For Ag (fcc), the biaxial strain in the (110) plane is varied until the strain normal to the plane reaches -0.66 % within 0.10 %. Each run is a PBEsol calculation in VASP. No values are stored for settings other than -1.5, -0.75, +0.75 and +1.5 %.

The search opens with a run at +1.5 %, which gives -1.34 %. So far the result is too low, and a crystal that is stretched in a plane usually gets thinner across it. This points to +0.75 % as the next setting. It gives -0.72 %. That result is close enough to -0.66 %, and the search stops after two runs.